Task: find, among 10 crystals that contain magnesium, a crystal whose mean nearest-neighbour distance is 2.627 Å (tolerance 0.020 Å). Method: PET-MAD-S 1.6, program: UPET, one candidate per run.

The candidates, with their known mean atomic mass:

```
candidate    structure  mean atomic mass (u)
MgBe4Se4S         Imm2                 40.83
MgSnSe2           R-3m                 75.24
SrMgH4          P4/mmm                 19.33
MgCu2O3           Pmmn                 33.23
MgPtSe2           C2/m                 94.33
MgCdO2          P4/mmm                 42.18
MgCd7Se2S6        P3m1                 72.59
Ba2MgInGe2        Pmm2                 93.17
MgZn4Cd3Se8       P3m1                 78.43
MgZnCu            Imma                 51.08
```

Within crystals that contain magnesium, earlier results show that candidates with a higher mean atomic mass mostly have a larger mean nearest-neighbour distance. The next candidate is chosen accordingly.

1. For SrMgH4, the first candidate, the calculated mean nearest-neighbour distance is 2.221 Å.
2. Since the value is below the target, we move to a higher mean atomic mass and take MgZnCu, whose mean atomic mass is 51.08 u. The result is 2.634 Å.

The tolerance is met, and the search ends with this crystal.